Which of the films with (110) faces comes closest to the wanted ionisation energy

The goal is an ionisation energy of 4.83 eV, within 0.08 eV, among 11 films with (110) faces. The candidates are calculated one by one with PW91 in VASP. The crystal structures used here had been relaxed beforehand with PBEsol.

The table below collects the band gap for every candidate, taken from earlier calculations.

| candidate | crystal structure | film | band gap (eV) |
|---|---|---|---|
| Si3GeC2(110) | C222_1 | 13.6 Å | 0.59 |
| Sc2Al5N7(110) | – | 11 Å, Sc at the surface | 1.56 |
| SiGe(110) | zinc blende | 9.8 Å, H-capped | 1.10 |
| TiTaO4(110) | I4_1md | 9.5 Å | 0.17 |
| HfSiO4(110) | I4_1/amd | 11.6 Å | 4.62 |
| Al5B2N7(110) | – | 11 Å, B at the surface | 1.30 |
| ZnCdTe2(110) | I-42d | 8.9 Å | 1.65 |
| ZnTe(110) | zinc blende | 19.3 Å | 1.59 |
| AlN(110) | – | 11 Å, Al at the surface | 2.60 |
| ZrSiO4(110) | F-43m | 11.7 Å | 1.05 |
| Al5Ga2N7(110) | – | 11 Å, Ga at the surface | 2.45 |

Since earlier results for films with (110) faces show that those with a larger band gap mostly have a higher ionisation energy, we let the band gap guide which candidate comes next.

A first calculation for ZnTe(110) gives an ionisation energy of 5.14 eV. The target lies below this value. The next crystal should have a smaller band gap, and Al5B2N7(110), at 1.30 eV, is chosen. Its result is 6.51 eV. For Al5B2N7(110) the result went away from the target despite its band gap, a reminder that the rule of thumb is only rough. The search continues. Because the result is too high, we choose TiTaO4(110) next, whose band gap of 0.17 eV is smaller. Its value is 4.70 eV. Drawing a straight line through the two latest results suggests a band gap of roughly 0.25 eV. The closest remaining crystal is Si3GeC2(110), at 0.59 eV, which yields 4.78 eV. With this result the search is complete, as this crystal is the one we set out to find.